## Tuning the Fermi velocity of GaCuO2 (I4mm) by varying the pressure

For GaCuO2 (I4mm), the pressure was varied to bring the Fermi velocity to 3.808 ×10⁵ m/s, within 0.090 ×10⁵ m/s. Each run was a PBE+D3(BJ) calculation in the unnamed code. For this question, the available settings were 0, 4, 8, 12 and 16 GPa, and each run used one of these values.

The search began at 0 GPa, with a result of 3.548 ×10⁵ m/s.
The value from the first run was too low, and that run had been made at one end of the range of settings. This left only settings on one side, and of these 8 GPa was run next, giving 5.213 ×10⁵ m/s.
The target lay between the results at 0 GPa and 8 GPa, so the next run was at 4 GPa, between the two. It gave 4.007 ×10⁵ m/s.
The search stopped with no setting inside the tolerance. Between the neighbouring settings 0 GPa and 4 GPa the result passed 3.808 ×10⁵ m/s, but neither point was near enough. The closest was 4 GPa, which gave 4.007 ×10⁵ m/s. Drawing a straight line between the two results gave roughly 2.3 GPa for the target.

All the runs described above are listed in the table below, in the order in which they were carried out.

```
pressure (GPa)  mean Fermi velocity (×10⁵ m/s)
0                                        3.548
8                                        5.213
4                                        4.007
```